Task: among 10 crystals that contain magnesium, find one whose band gap is 4.5 eV, within 0.1 eV. Candidates are computed one after another. We use HSE06@PBE in GPAW 26.7.0. A separate relaxation with r2SCAN gave the crystal structures. Below, each candidate appears with its known mean atomic mass.

| candidate | structure | mean atomic mass (u) |
|---|---|---|
| MgZnSe2 | Cm | 62 |
| MgHfZnSnO6 | R3 | 48 |
| Mg2GaAgSe4 | Pmn2_1 | 68 |
| Mg3Al2N4 | C2/c | 20 |
| Mg5Zn2O7 | C2/m | 26 |
| Mg2Cd2HgSe5 | C2 | 87 |
| MgGa2O4 | Imma | 33 |
| Mg2SnS3 | P-3m1 | 44 |
| MgZrAl2O6 | P4/mmm | 27 |
| BaMgSO | Cmcm | 52 |

The choice rests on earlier results for crystals that contain magnesium. There, a higher mean atomic mass mostly comes with a smaller band gap.

First candidate: MgZnSe2, with a band gap of 2.9 eV. The value is too low. We choose MgGa2O4, whose mean atomic mass is lower, at 33 u. It returns 4.5 eV. 4.5 eV is close enough to 4.5 eV. So MgGa2O4 is the answer, found after two runs.